For AlIn3P4 (I-42m), the aim is a density of 4.28 g/cm³, within 0.03 g/cm³. The share of In replaced by Ga is varied, and each setting is calculated with PBEsol in VASP. Runs can be carried out at 0, 16.7, 66.7, 83.3 and 100 %, and at no other setting.

The search begins at 66.7 %, which yields 3.93 g/cm³. The result lies below the target. A single run gives no direction, so the next run is at 0 %. This yields 4.28 g/cm³. With this value the target is reached within the tolerance. The search is complete.